The question is which biaxial strain in the (001) plane brings the density of BaSe (rock salt) to 4.997 g/cm³, within 0.008 g/cm³. Calculations with PET-MAD-S 1.6 in UPET 0.3.1 answer it. The available settings are -1, -0.5, 0, +0.5 and +1 %. No others can be run.

Starting at 0 % yields 4.916 g/cm³. So far the result is too low. Since stretching a crystal usually lowers its density, the next setting is -0.5 %. It gave 4.955 g/cm³. Fitting a straight line to the last two points puts the target at about -1.04 %. The run at -1 %, the nearest option, gives 4.997 g/cm³. This is close enough to 4.997 g/cm³. The search is complete.